# The Debye temperature of Ga4In2As5P (Pm) as a function of share of As replaced by Sb

To pin down the share of As replaced by Sb at which Ga4In2As5P (Pm) had a Debye temperature of 222.1 K, within 3.0 K, a series of SevenNet-l3i5 runs was made in SevenNet 0.13.0. Only a fixed set of settings was available for the simulations: 20, 60, 80 and 100 %.

Starting at 100 %, the calculation returned 199.3 K.

Since the first run, at one end of the settings, had landed too low, the remaining candidates all lay on one side of it. The calculation at 60 % followed and returned 224.1 K.

That was close enough to 222.1 K, and the search ended after two runs.